Finding the pressure that gives Fe3SO6 (R3) a chosen lattice parameter c

For Fe3SO6 (R3), we want the pressure that gives a lattice parameter c of 13.79 Å within 0.10 Å. Calculations with r2SCAN in VASP settle this. The set of possible settings is limited to 0, 5, 10 and 15 GPa.

Starting at 0 GPa, we get 15.04 Å. Our value is too high. It is known that pressure usually shortens the lattice parameters. Following that, we try 10 GPa and obtain 14.00 Å. Still short of the target, so we move on to 15 GPa, which gives 13.51 Å. There is no setting that works here. The target of 13.79 Å falls between the results for 10 GPa and 15 GPa, two neighbouring settings, and both miss it by more than the tolerance. 10 GPa is nearer, at 14.00 Å. A straight-line estimate gives about 12.1 GPa.